Here is how I found the strain along [001] under uniaxial stress at which ZnCr2O4 (spinel) has an effective electron mass of 1.005 mₑ, to within 0.006 mₑ. All runs were done with PBEsol in VASP. The settings open to us are 0, +0.75, +1.5 and +2.25 %, and no other values can be run.

To begin with I tried 0 %, which gave 1.092 mₑ. Because the run at the end of the range already gave too high a value, the remaining candidates all lay on one side of it. Of those, +1.5 % was next, and it gave 1.015 mₑ. Going on in the same direction, to +2.25 %, seemed the natural next step, since the last one had not gone far enough. The result there was 0.987 mₑ. No setting reached the target in the end. +1.5 % and +2.25 % are neighbours among the available settings, and 1.005 mₑ lies between their results, yet neither result falls within the tolerance. The closer of the two is +1.5 %, with 1.015 mₑ, and a straight line between them reaches the target at about +1.77 %.

All of the runs described so far are listed below, from first to last.

```json
[
  {"strain (%)": 0, "electron mass (mₑ)": 1.092},
  {"strain (%)": 1.5, "electron mass (mₑ)": 1.015},
  {"strain (%)": 2.25, "electron mass (mₑ)": 0.987}
]
```